The aim is to find the biaxial strain in the (0001) plane at which Ta2NbN3 (P-62m) has a mean nearest-neighbour distance of 2.229 Å (tolerance 0.001 Å). Calculations were run with PBE in Quantum ESPRESSO. The available settings are limited to -1.5, -1, -0.5 and 0 %.

Run 1 is at −1.5 % and gives 2.216 Å. It is known that stretching a crystal usually moves its atoms apart. As the value at this point was too low, −1 % was chosen next and returned 2.221 Å.

Drawing a straight line through the last two results puts the target near −0.20 %. At 0 %, the nearest setting available, the value is 2.230 Å. This is within the tolerance of the target, so the search ends here.